**Finding the volume per atom that gives Mg (fcc) a chosen pressure**

The question is what volume per atom brings the pressure of Mg (fcc) to -1.1 GPa, give or take 0.4 GPa. It is settled by BLYP calculations in VASP. Calculations are limited to 20.871, 21.819, 22.609, 22.768, 23.717, 24.665, 25.614 and 26.563 Å³.

A first run is made at 21.819 Å³. It gives 3.0 GPa. 23.717 Å³ is tried next because the value so far is too high and a smaller volume means a higher pressure. The result is 0.0 GPa. The last two runs, joined by a straight line, point to about 24.41 Å³. The run is made at 24.665 Å³, the nearest setting, and gives -1.1 GPa. The result is within the tolerance. The search is complete after three runs.